To find which of 10 crystals of two elements came to a band gap of 5.9 eV, within 0.3 eV, candidates were calculated singly in ABINIT with PBE. The crystal structures had been relaxed with r2SCAN before these calculations. Each candidate's mean atomic mass had been known before the search and is given here.

| candidate | structure | mean atomic mass (u) |
|---|---|---|
| CO2 | I-42d | 14.67 |
| CdS | wurtzite | 72.23 |
| NbRh | Pmma | 97.91 |
| TiCd | P4/nmm | 80.14 |
| SiO2 | I-42d | 20.03 |
| CO2 | P6_422 | 14.67 |
| HgS | wurtzite | 116.33 |
| GeO2 | I-42d | 34.88 |
| SnO2 | I-42d | 50.24 |
| NbAg | CsCl type | 100.39 |

Earlier results for crystals of two elements showed that those with a higher mean atomic mass mostly had a smaller band gap, and this guided the choice of candidates.

1. NbAg was calculated first. Its band gap was 0.0 eV.
2. To raise the value, SiO2 was calculated next, its mean atomic mass being 20.03 u and thus lower. The result was 5.9 eV.

This was the crystal sought, and the search ended after two runs.